## Tuning the volume per atom of K4AgAuBi2 (C2/m) by biaxial strain in the (100) plane

At which biaxial strain in the (100) plane does the volume per atom of K4AgAuBi2 (C2/m) reach 35.865 Å³, within 0.040 Å³? This is determined by calculations with r2SCAN in VASP. No settings other than -1, -0.5, 0, +0.5 and +1 % can be run.

The search begins at -1 %, which gives 35.009 Å³. Result so far: too low. It is known that stretching a crystal usually gives it more volume. Accordingly, -0.5 % was run next and gave 35.217 Å³. A straight line through the last two runs reaches the target at about +1.06 %. The nearest available setting, +1 %, gives 35.844 Å³. This meets the target of 35.865 Å³ within the tolerance. No further runs were made.

All runs described above are listed below in the order in which they were carried out.

| strain (%) | volume per atom (Å³) |
|---|---|
| -1 | 35.009 |
| -0.5 | 35.217 |
| 1 | 35.844 |